The question is which pressure gives MgGeAs2 (I-42d) a density of 4.37 g/cm³, allowing 0.01 g/cm³. It is settled by PBEsol calculations in the unnamed plane-wave code. Calculations are available only at the following settings: 0, 1.5, 3 and 4.5 GPa.

At 0 GPa, the starting point, the result is 4.16 g/cm³.

It is known that pressure raises the density. With the current value too low, the next run uses 1.5 GPa and yields 4.27 g/cm³.

The last two runs, joined by a straight line, point to roughly 2.9 GPa. 3 GPa is the closest setting available and yields 4.37 g/cm³.

That result meets the target of 4.37 g/cm³ within the tolerance, so no further runs are needed.